Which of 11 crystals of space group R3 has a band gap of 2.002 eV, within 0.040 eV? To find out, we calculate the band gap with PBE in GPAW 26.7.0, one candidate at a time. Before starting, it helps to look at the formation energy of the candidates, which earlier calculations have already provided.

| candidate | formation energy (eV/atom) |
|---|---|
| Si3Sn | 0.1099 |
| ZrFe2PbO6 | -1.7794 |
| HfFe2PbO6 | -1.7800 |
| Ge3Sn3N8 | 0.2674 |
| Mg2Zn2GeSn3O12 | -1.7837 |
| Co3NiSn4 | 0.0381 |
| TiFe2PbO6 | -1.6639 |
| Pd4Se3S5 | -0.2066 |
| NiAuSn2 | -0.1914 |
| LaFe2SbO6 | -1.7334 |
| Mn3CrO6 | -1.6508 |

Our choice was guided by earlier results for crystals of space group R3, which show that those with a higher formation energy mostly have a smaller band gap.

First we calculate ZrFe2PbO6, which gives 0.924 eV. That is too low. The next candidate should have a lower formation energy, so we choose Mg2Zn2GeSn3O12, with -1.7837 eV/atom, and obtain 1.975 eV. This crystal fulfils the target of 2.002 eV. It is the one we were looking for, found after two runs.